Which of the crystals of two elements has the wanted density

Aim: among 9 crystals of two elements, find one with a density of 5.3 g/cm³, within 0.4 g/cm³. Candidates are calculated one by one with r2SCAN+D3(BJ)+SOC in the unnamed code. Known mean atomic mass of the candidates:

| candidate | structure | mean atomic mass (u) |
|---|---|---|
| InP | R-3m | 73 |
| Ti3Si | Pmmn | 43 |
| Al7Ir | Cmmm | 48 |
| WS2 | R3m | 83 |
| TiO2 | P4_2/mnm | 27 |
| Sn3N4 | Fd-3m | 59 |
| Ta2C | R-3m | 125 |
| TaN | NiAs type | 97 |
| Ti3Sn | Pmmn | 66 |

Earlier results for crystals of two elements show that a higher mean atomic mass mostly goes with a higher density, which guides the choice.

First up is Sn3N4, at 7.5 g/cm³. To come down, the next choice is Al7Ir, whose mean atomic mass of 48 u is lower. It gives 5.3 g/cm³. This crystal fits the target, so the search stops here.